Among 9 crystals that contain tungsten, the aim is to find one whose density of states near the Fermi level equals 1.2 states/eV per atom to within 0.1 states/eV per atom. Candidates are calculated one after another with LDA (VWN) in FLEUR. The geometries had been optimized with r2SCAN prior to the calculations reported here. The candidates and their known mean atomic mass are listed in the table below.

```
candidate         mean atomic mass (u)
NbW (R-3m)                       138.4
VW2Si6 (C2/m)                     65.2
GaWP (C2)                         94.8
Hf2NbWC4 (C2/m)                   85.2
TiWSi2Ge2 (F222)                  72.2
WAs (I4_1md)                     129.4
TiWGe (P-62m)                    101.4
WMoSiC (Pmm2)                     80.0
TiW3Si5 (Cm)                      82.2
```

Among crystals that contain tungsten, a higher mean atomic mass mostly goes with a higher density of states near the Fermi level, according to earlier results. The search makes use of this.

The first candidate is TiWGe, with a density of states near the Fermi level of 0.9 states/eV per atom.

The result lies below the target. The search therefore moves to WAs, whose mean atomic mass is higher at 129.4 u, and obtains 0.7 states/eV per atom.

The result for WAs moved away from the target, against the rule of thumb, so the mean atomic mass does not account for everything. The search continues. Because the result is too low, NbW is calculated next. Its mean atomic mass of 138.4 u is higher, and it yields 1.2 states/eV per atom.

This crystal matches the target 1.2 states/eV per atom, so the search stops here after three runs.